# Choice of biaxial strain in the (0001) plane for a target volume per atom in Ge (P6_3/mmc)

I ask at which biaxial strain in the (0001) plane the volume per atom of Ge (P6_3/mmc) reaches 23.67 Å³, within 0.10 Å³, and answer it with PBE calculations in VASP. Calculations can be done at -2.4, -1.2, 0, +1.2 and +2.4 % and at no other settings.

A first calculation at 0 % yields 24.13 Å³. Because stretching a crystal usually gives it more volume, a value that is too high tells me which side to search. I choose -1.2 % and obtain 23.65 Å³.

With this value inside the tolerance, the search is complete after two runs. Interpolation between the runs puts exactly 23.67 Å³ at about -1.15 %.